Using PBEsol as run in VASP 6.6.1, calculations are performed for NiSi2 (fluorite) at several values of the pressure until its shear modulus lies within 0.4 GPa of 57.1 GPa. Only the settings 0, 4, 8, 12 and 16 GPa are available for the runs.

The first calculation, at 0 GPa, gives 52.2 GPa. With the first run at an extreme setting and its value too low, all remaining choices lay on one side. Of these, 4 GPa was taken next. Its result was 54.6 GPa. By a linear estimate from the two most recent runs, the target lies at about 8.2 GPa. The calculation at the nearest available setting, 8 GPa, gives 56.9 GPa. This is within the tolerance, and the search ends here after three runs.